We determine the biaxial strain in its plane at which the mean nearest-neighbour distance of Sb6Te8S (single layer) reaches 2.972 Å to within 0.001 Å, using PBEsol calculations in VASP. The settings considered here are limited to 0, +0.8, +1.6 and +2.4 %.

The search begins at +1.6 %, where the value is 2.989 Å. The result to date is too high. It is established that stretching a crystal usually moves its atoms apart, so the search continues with +0.8 %, for which a value of 2.980 Å is obtained. A linear estimate based on the last two runs places the target near +0.09 %. The closest setting available is 0 %, which yields 2.972 Å. Agreement with 2.972 Å is thus achieved within the tolerance, concluding the search after three runs.

A chronological summary of all runs discussed above is provided in the table that follows.

| strain (%) | mean nearest-neighbour distance (Å) |
|---|---|
| 1.6 | 2.989 |
| 0.8 | 2.980 |
| 0 | 2.972 |